**Tuning the density of Co3Ir (Pmm2) through the biaxial strain in the (001) plane**

At which biaxial strain in the (001) plane does the density of Co3Ir (Pmm2) come to 12.691 g/cm³, within 0.020 g/cm³? This question is answered here with PBE calculations in VASP 6.6.1. Only the settings 0, +1, +2 and +3 % were available for the runs.

At +3 %, the first calculation gives 12.373 g/cm³. Physics gives a clear hint here: stretching a crystal usually lowers its density. With the value too low, the next setting to try was +1 %, and it produced 12.690 g/cm³. This value is sufficiently close to the target, and so no further runs were needed.